The goal is a crystal with a density of 4.03 g/cm³, within 0.09 g/cm³, from a pool of 12 crystals of space group P2/m that contain sulfur. Calculations with rev-vdW-DF2, run in VASP, check the candidates one by one.

The mean atomic masses of all candidates are known from the start:

```
candidate,mean atomic mass (u)
Zr2TiMoS8,49
ZrNbTe2S2,84
ZrWS4,67
PtSnTe2S2,106
TaNb2ReS8,67
TaV2ReS8,60
NbCrSe2S2,61
PtReS4,85
PdReS4,70
MnPtS4,63
PtWS4,85
PdWSe2S2,85
```

The search is guided by earlier results for crystals of space group P2/m that contain sulfur, in which a higher mean atomic mass usually came with a higher density.

Calculated first, PtSnTe2S2 yields a density of 7.01 g/cm³.

The value is above the target, so the next choice is TaV2ReS8, with a lower mean atomic mass of 60 u, and it gives 5.64 g/cm³.

Since the result is too high, the search turns to Zr2TiMoS8, whose mean atomic mass is lower at 49 u. Its result is 4.03 g/cm³.

The value lies within the tolerance, which makes this crystal the answer to the search.